We look for the biaxial strain in the (0001) plane that brings the electronic permittivity of SiO2 (P3_121) to 2.536, allowing a deviation of 0.004. Each run uses PBEsol in VASP 6.6.1. We are restricted to runs at -3, -2, -1 and 0 %.

Starting at 0 %, we obtain 2.481.

Next comes -2 %, which gives 2.534. It is chosen because the first run, made at the extreme setting, gave a value that was too low, so only settings on the opposite side are left to try. Since this value lies within the tolerance, no further run is needed.